## Searching crystals that contain cobalt for a chosen volume per atom

In this example, the question is which of 12 crystals that contain cobalt has a volume per atom of 11.976 Å³, within 0.200 Å³. We calculate the volume per atom for one candidate at a time, using r2SCAN in GPAW.

The following table shows the mean atomic mass of each candidate, known in advance.

\begin{tabular}{lr}
\hline
candidate & mean atomic mass (u) \\
\hline
ZrCo (CsCl type) & 75.08 \\
CoRuSi2 (P4/mmm) & 54.04 \\
ZrCoSb (half-Heusler) & 90.64 \\
MgZnCo2F10 (C2) & 28.40 \\
Al2Co (CdI2 type) & 37.63 \\
CoTe (NiAs type) & 93.27 \\
CoNi2PdSi8 (Cm) & 42.28 \\
AlGa2Co3 (P4/mmm) & 57.20 \\
Mn2AlCo4Ge (P4/mmm) & 55.65 \\
HfCo6Si2Ge4 (P-6m2) & 67.60 \\
Mn2CoNi (P4/mmm) & 56.88 \\
Ti2FeCoSb2 (R3m) & 75.67 \\
\hline
\end{tabular}

Since earlier results for crystals that contain cobalt show that a higher mean atomic mass mostly comes with a larger volume per atom, the mean atomic mass gives us a hint about where to look.

To start, we calculate CoRuSi2 and obtain 11.515 Å³. This is too low, so a crystal with a higher mean atomic mass is taken next: Mn2CoNi, with 56.88 u. It gives 12.052 Å³. That value is close enough to the target of 11.976 Å³, and this crystal is the one the search was after. It took two runs.